At which pressure does the change in volume per atom of K2S (antifluorite) come to -7.7 %, within 0.7 %? We answer this with PBEsol calculations in VASP. The available settings are limited to 2, 4, 6 and 8 GPa.

The first result, at 6 GPa, is -17.6 %. This falls short of the target. To learn the direction, we run at 4 GPa and get -13.4 %.

By a straight line through the last two points, the target lies near 1.3 GPa. At 2 GPa, the closest available, the result is -7.9 %. The result meets the target of -7.7 % within tolerance, and the search is complete.

Summary of all runs so far, in the order they were made:

| pressure (GPa) | change in volume (%) |
|---|---|
| 6 | -17.6 |
| 4 | -13.4 |
| 2 | -7.9 |